# Tuning the lattice parameter c of GaB5P2N4 (Amm2) by pressure

Runs with PBE+D3(BJ) in VASP 6.6.1 determine at which pressure the lattice parameter c of GaB5P2N4 (Amm2) comes to 15.1092 Å, within 0.0030 Å. The available settings are limited to 0, 1.5, 3 and 4.5 GPa.

The first run, at 4.5 GPa, gives 15.0475 Å. The current value is too low. It is known that pressure usually shortens the lattice parameters. The next setting is therefore 1.5 GPa, giving 15.0874 Å. Taking the last two runs as a straight line, the target falls at about -0.1 GPa. The closest setting available, 0 GPa, yields 15.1098 Å. That is close enough to the target, so the search stops here.